# Finding the strain along [0001] under uniaxial stress at which NbMoN2 (P-3m1) reaches a target Fermi velocity

In this protocol the strain along [0001] under uniaxial stress is varied until the Fermi velocity of NbMoN2 (P-3m1), calculated with PBEsol in Quantum ESPRESSO 7.5, matches 6.14 ×10⁵ m/s within 0.01 ×10⁵ m/s. Within the present set of calculations, the setting can take only the values -3, -2, -1 and 0 %, and values in between are not accessible.

We begin at 0 %, where the calculation yields 6.21 ×10⁵ m/s.

The extreme setting used in the first run produced a value that was too high, which leaves only one side of the range open. The run with −2 % follows and gives 6.14 ×10⁵ m/s.

This lies within the tolerance around the target of 6.14 ×10⁵ m/s, so the search ends here after two runs.